The aim here is to find the share of Ba replaced by Sr at which Ba2ScNbO6 (P4/mmm) attains a band gap of 0.579 eV, to within 0.020 eV. The answer comes from calculations with PBE, run in VASP 6.6.1. Within this study, a crystal can be computed at 0, 25, 50, 75 and 100 % only.

The search begins at 50 %, where the result is 0.705 eV. Too high, then, though one run cannot tell which way to adjust. A second run at 25 % produces 0.622 eV.

That moved in the right direction, though not sufficiently. Continuing to 0 % yields 0.516 eV. This search finds no suitable setting. The results for the neighbouring settings 0 % and 25 % enclose 0.579 eV, though neither comes within the tolerance. The nearer result belongs to 25 %, at 0.622 eV, and a linear interpolation between the pair meets the target at about 15 %.

The following table summarises each of these runs in turn, from the first to the last.

| share replaced (%) | band gap (eV) |
|---|---|
| 50 | 0.705 |
| 25 | 0.622 |
| 0 | 0.516 |